Memo: biaxial strain in the (111) plane needed to reach a target in-plane stress for BAs (zinc blende)

Target: an in-plane stress of −5.447 GPa for BAs (zinc blende), within 0.700 GPa. The setting varied is biaxial strain in the (111) plane, and the in-plane stress is calculated with GFN1-xTB using tblite. Runs are available only at -1.6, -0.8, +0.8 and +1.6 %.

At +1.6 %, the starting point, the result is 5.910 GPa. The value so far is too high. Since more stretching needs more tensile stress, the next run moves to −0.8 %, which gives −3.328 GPa. On a linear estimate the target lies at about −1.35 %. Running at the nearest available setting, −1.6 %, yields −6.911 GPa. Result of the search: no setting found. The target, −5.447 GPa, falls between the values for the neighbouring settings −1.6 % and −0.8 %, and neither is close enough. −1.6 % is nearer, at −6.911 GPa. Interpolating linearly, the target would be reached at about −1.27 %.